Finding the biaxial strain in its plane that gives Si3Ge3As2P4 (single layer) the wanted minimum direct gap

I want to know at which biaxial strain in its plane the minimum direct gap of Si3Ge3As2P4 (single layer) comes to 2.43 eV, within 0.01 eV. To find out, I run HSE06@PBE calculations in GPAW 26.7.0. The geometries were fixed in advance by a relaxation with PBEsol, and these calculations used them as they were. For this question, I am limited to 0, +1, +2 and +4 %.

The first run, at 0 %, gives 2.52 eV. Since I began at an extreme setting and the value was too high, every remaining candidate lies on one side of it. I therefore move to +1 % and obtain 2.48 eV. A linear estimate based on the last two runs gives about +2.2 %. Since +2 % is the nearest setting available, I run it and find 2.43 eV. The result is close enough to the target, so I end the search after three runs.